**Matching a required mean nearest-neighbour distance within crystals of space group Pmm2**

The target is a mean nearest-neighbour distance of 2.67 Å, with a tolerance of 0.03 Å, among 10 crystals of space group Pmm2. Each candidate is calculated separately with r2SCAN in VASP.

For each candidate the mean atomic mass is already available, as listed here.

\begin{tabular}{lr}
\hline
candidate & mean atomic mass (u) \\
\hline
ZrTaNb2N4 & 64.3 \\
Sr2ZrHfO6 & 54.1 \\
MgCdHg2Te4 & 131.0 \\
CrWN2 & 66.0 \\
W3MoO12 & 52.5 \\
Si3Ge4Sn3C2 & 62.9 \\
Al2Ga2BiSb3 & 96.0 \\
Al4NiRhRu2 & 59.0 \\
NbAlPb2O6 & 63.0 \\
Hg4Te2SeS & 146.1 \\
\hline
\end{tabular}

The choice follows a trend seen in earlier results for crystals of space group Pmm2: those with a higher mean atomic mass mostly have a larger mean nearest-neighbour distance as well.

The search begins with ZrTaNb2N4, which gives 2.21 Å. Since the value falls short, a candidate with a higher mean atomic mass comes next. That is Al2Ga2BiSb3 (96.0 u), which gives 2.68 Å. That matches the target within the tolerance, so the search stops with this crystal.